The mean nearest-neighbour distance of La3Sc3Tl2C2 (P-4m2) is to be brought to 2.540 Å, within 0.003 Å, by choice of the biaxial strain in the (001) plane. Runs at several settings are calculated with PBEsol in VASP. Only the settings -3, -1.5, 0, +1.5 and +3 % can be used for the runs.

A starting run at 0 % yields 2.555 Å. It is known that stretching a crystal usually moves its atoms apart. With the current value too high, the search was therefore moved to −3 %, which gave 2.528 Å.

About −1.7 % is obtained as a linear estimate from the last two runs. −1.5 % is the nearest setting available, and 2.541 Å is found there. Since the tolerance is satisfied, the search stops at this point, after three runs.

The runs are summarised below in the order in which they were made.

```
strain (%)  mean nearest-neighbour distance (Å)
0                                         2.555
−3                                        2.528
−1.5                                      2.541
```